Among 11 crystals of space group Amm2, we look for one with an effective electron mass of 0.26 mₑ within 0.02 mₑ. The effective electron mass is calculated for one candidate at a time with PBEsol in VASP. The table below gives the band gap of each candidate. All values come from earlier calculations.

```
candidate  band gap (eV)
K2TaVO6            1.928
CaZn2CdO4          0.797
Zn3CdSeS3          1.025
NaLiMg2F6          6.908
SrCdS2O8           2.974
MgTiGeO5           2.695
ScGaB2N4           1.885
Ca8Bi3PO2          0.895
CaZn3O4            1.191
ScTaSn2O6          2.208
Ga3InN4            0.776
```

For crystals of space group Amm2, earlier results link the band gap to the effective electron mass. Those with a larger band gap mostly have a larger effective electron mass. The search makes use of this trend.

For Zn3CdSeS3, the first candidate, the effective electron mass is 0.13 mₑ. This result is too low, so the next candidate should have a larger band gap. It is ScGaB2N4, with a band gap of 1.885 eV, and gives 0.58 mₑ. A straight line through the last two results puts the target at a band gap of about 1.273 eV. Of the remaining candidates, CaZn3O4 comes nearest, with 1.191 eV. It gives 0.23 mₑ. The search ended without a match after three runs. Based on the results so far and the search rule, the sought crystal should have a band gap between 1.191 eV and 1.885 eV. None of the untried candidates falls in this range. The closest result was that of CaZn3O4, with 0.23 mₑ.